To find which of 13 crystals of space group C2/m has a band gap of 3.37 eV within 0.20 eV, candidates are calculated singly with HSE06@PBE in GPAW. All calculations use crystal structures relaxed previously with r2SCAN.

For each candidate, the mean atomic mass is known in advance:

| candidate | mean atomic mass (u) |
|---|---|
| MgCd2C3N6 | 30.77 |
| ZrO2 | 41.07 |
| Ba2LaSbO6 | 63.13 |
| Nb2O5 | 37.97 |
| Zn3SiGe2N6 | 37.79 |
| SiGe | 50.36 |
| Mg2As2O7 | 28.22 |
| WMoO6 | 46.97 |
| TlAg3Se2 | 114.32 |
| Pb2TeSe | 155.24 |
| YAl3O6 | 26.58 |
| Pb4TeSe2S | 143.30 |
| WPb2O5 | 84.78 |

For crystals of space group C2/m, earlier results link the mean atomic mass to the band gap: where the mean atomic mass is higher, the band gap is mostly smaller. The choice of candidates follows this. A first calculation for TlAg3Se2 yields 1.06 eV. The target lies above this value, so Ba2LaSbO6, at a lower mean atomic mass of 63.13 u, is calculated next: 5.91 eV. The last two results, joined by a straight line, point to a mean atomic mass of about 89.94 u. WPb2O5, at 84.78 u, is the closest left and gives 4.03 eV. Closest result: WPb2O5, with 4.03 eV. According to the results and the search rule, the wanted mean atomic mass lies between 84.78 u and 114.32 u. None of the untried candidates has a value there.